For Cd5SeS4 (R3m), what pressure gives a lattice parameter c of 50.177 Å within 0.070 Å? Calculations with vdW-DF-C09, done in SIESTA, will tell us. Keep in mind that the search is limited to the settings 0, 2, 4 and 6 GPa, because runs can only be carried out at these.

At 0 GPa, the starting point, the calculation yields 51.170 Å. The result so far is too high. Since pressure usually shortens the lattice parameters, the next setting should lie on the side that corrects this, so we ran 4 GPa, which gave 50.176 Å. This result meets the target within the tolerance, so we stopped the search at this point.